Objective: identify which of 13 crystals of space group R3m that contain phosphorus has an elastic constant C33 of 99.6 GPa, within 2.0 GPa. The elastic constant C33 is calculated with SevenNet-l3i5 in SevenNet, one candidate at a time.

For each candidate, formation energy is already available from earlier calculations:

| candidate | formation energy (eV/atom) |
|---|---|
| Al5SbAs3P | -0.4361 |
| Ga2In2Sb3P | -0.1507 |
| GaIn3Sb2P2 | -0.1076 |
| In5As2P3 | -0.2277 |
| In5SbAs3P | -0.1906 |
| Al3Ga2Sb2P3 | -0.3308 |
| AlIn3Bi2P2 | -0.0341 |
| In7As3P4 | -0.2246 |
| Al8Sb3AsP4 | -0.3795 |
| In2Pd3PCl | -0.4913 |
| Al4AsP3 | -0.6075 |
| Ga5As4P | -0.3593 |
| Ga5SbAs3P | -0.2972 |

Earlier results for crystals of space group R3m that contain phosphorus show that a higher formation energy mostly goes with a lower elastic constant C33. This guides the choice among crystals of space group R3m that contain phosphorus. Starting with In2Pd3PCl, the calculated elastic constant C33 is 107.7 GPa. Since the value exceeds the target, Al5SbAs3P is chosen next for its higher formation energy of -0.4361 eV/atom. Result: 111.8 GPa. Against the rule of thumb, Al5SbAs3P moved the result away from the target. The formation energy does not determine the outcome alone. The search goes on. To bring the value down, a crystal with a higher formation energy is taken: Ga5As4P, at -0.3593 eV/atom. Its result is 116.6 GPa. The rule of thumb fails for Ga5As4P, whose result moved away from the target. The formation energy is not the sole influence. Further candidates follow. To bring the value down, a crystal with a higher formation energy is taken: In5As2P3, at -0.2277 eV/atom. Its result is 99.8 GPa. This crystal is the one sought. The search is complete.